## Searching crystals that contain cadmium for a chosen formation energy

We search 9 crystals that contain cadmium for a formation energy of -0.491 eV/atom, within 0.100 eV/atom, calculating one candidate at a time with optB88-vdW in SIESTA 5.4.2. Our starting point is the mean atomic mass of each candidate, listed below.

| candidate | mean atomic mass (u) |
|---|---|
| Ta2CdO6 (C2/m) | 63.37 |
| CaCdSn2 (P4/mmm) | 97.48 |
| Cd2SnO4 (Pbam) | 58.22 |
| Zn2Cd3HgSe6 (P3m1) | 95.20 |
| La2Cd3Pt3 (Amm2) | 150.04 |
| Cd2Pd (I4/mmm) | 110.41 |
| MgCdHF3 (Cmcm) | 32.45 |
| Mg2Cd2TeS3 (P3m1) | 62.15 |
| ZnAl4CdO8 (F-43m) | 29.55 |

For crystals that contain cadmium, earlier results link a higher mean atomic mass to a higher formation energy in most cases. We let this steer the search.

We start with Cd2Pd, whose formation energy comes out at -0.310 eV/atom. That is too high, so we turn to a crystal with a lower mean atomic mass: CaCdSn2, with 97.48 u. It gives -0.439 eV/atom. With this crystal the search is complete after two runs, since it is the one we are looking for.